Here, 15 crystals that contain indium are candidates. One of them should have an effective electron mass of 0.289 mₑ, within 0.010 mₑ. The candidates are calculated one by one with rev-vdW-DF2, using VASP 6.6.1. The band gap of each candidate is known from earlier calculations. The values are listed below.

<table>
<tr><th>candidate</th><th>structure</th><th>band gap (eV)</th></tr>
<tr><td>Ga3In3Se4S2</td><td>Cm</td><td>0.5</td></tr>
<tr><td>AlInBN3</td><td>Cmcm</td><td>1.2</td></tr>
<tr><td>In2ICl</td><td>Amm2</td><td>1.0</td></tr>
<tr><td>Ga3InSe4</td><td>Cm</td><td>0.4</td></tr>
<tr><td>InSbS</td><td>Pm</td><td>0.7</td></tr>
<tr><td>InB2N3</td><td>P6_3/mcm</td><td>2.3</td></tr>
<tr><td>AlInTeSe</td><td>P3m1</td><td>0.3</td></tr>
<tr><td>GaInS2</td><td>P6_3mc</td><td>0.9</td></tr>
<tr><td>GaInS3</td><td>Cmc2_1</td><td>1.5</td></tr>
<tr><td>In2GeBi2S7</td><td>P-3m1</td><td>0.5</td></tr>
<tr><td>AlInTe2</td><td>P-6m2</td><td>0.5</td></tr>
<tr><td>InBN2</td><td>Pmmn</td><td>0.6</td></tr>
<tr><td>GaInS2</td><td>R3m</td><td>0.8</td></tr>
<tr><td>GaInS2</td><td>Cm</td><td>1.3</td></tr>
<tr><td>TaInPb2O6</td><td>Pmm2</td><td>2.6</td></tr>
</table>

Among crystals that contain indium, a larger band gap has mostly been found together with a larger effective electron mass. The choice of candidates is guided by this.

The first choice is InB2N3, with a result of 0.870 mₑ.

The result is too high. A smaller band gap is therefore sought. AlInTeSe is chosen (0.3 eV), and it gives 0.112 mₑ.

A linear estimate points to a band gap of about 0.8 eV. Among the remaining crystals, GaInS2 (R3m) is closest (0.8 eV). For it, 0.150 mₑ is found.

The result is too low. A larger band gap is therefore sought. GaInS2 (Cm) is chosen (1.3 eV), and it gives 0.279 mₑ.

The target of 0.289 mₑ is met by this crystal. The search stops here.